Calculations with PBEsol in Quantum ESPRESSO were used to determine at which share of Mg replaced by Ti the density of MgB2 (P6/mmm) came to 3.1 g/cm³, within 0.1 g/cm³. Runs were possible at 0, 25, 50, 75 and 100 % and at no intermediate or further settings.

The first run, at 75 %, gave 4.1 g/cm³. The value lay above the target, but one run did not indicate the direction of change. A second run at 100 % gave 4.6 g/cm³. A linear estimate from the last two runs put the target at about 25 %, so the next run was made at the nearest available setting, 25 %. It gave 3.1 g/cm³. This was within the tolerance, and the search ended there.